This section searches for the strain along [110] under uniaxial stress that brings the volume per atom of LiLaAg2 (P4/mmm) to 22.877 Å³, to within 0.005 Å³, using PET-OMAD-S calculations in UPET 0.3.1. The choice is limited to -1.6, -0.8, 0, +0.8 and +1.6 %, since these are the only settings at which runs can be made.

The result of the first run, at -0.8 %, is 22.891 Å³.
It is known that stretching a crystal usually gives it more volume. As the value obtained so far is too high, the search moves to -1.6 %, and the result there is 22.864 Å³.
Between -1.6 % and -0.8 %, two neighbouring settings, the result passes the target of 22.877 Å³, yet neither run lands within the tolerance. The best available setting is -1.6 %, which gives 22.864 Å³. Joining the two results with a straight line suggests about -1.21 %.